Aim: find the pressure at which GaInSeS (P3m1) has a lattice parameter a of 3.729 Å, within 0.004 Å. Calculations with PBE+D3(BJ) in GPAW 26.7.0. Runs can be set up at 0, 1, 2, 3 and 4 GPa. Intermediate settings are not possible.

First run at 1 GPa: 3.784 Å.

With the value too high, 3 GPa is taken next, since pressure usually shortens the lattice parameters. Obtained: 3.738 Å.

The step was in the right direction but fell short. At 4 GPa the result is 3.717 Å.

Search ended without a match. The results for 3 GPa and 4 GPa, which are neighbouring settings, lie on either side of 3.729 Å, both outside tolerance. 3 GPa is closest at 3.738 Å. Interpolated setting for the target: about 3.4 GPa.